This entry determines, by calculations with PBEsol in VASP 6.6.1, the share of P replaced by As that brings the formation energy of Al5InP6 (Cm) to -0.407 eV/atom within 0.006 eV/atom. Only the settings 0, 33.3, 50, 83.3 and 100 % may be used for the runs.

At 100 %, the starting point, the result is -0.392 eV/atom.
At the extreme setting used first, the value was too high. This leaves only the settings on one side to be tried. The run at 83.3 % gives -0.411 eV/atom.
This falls within the tolerance of the target, so the search ends.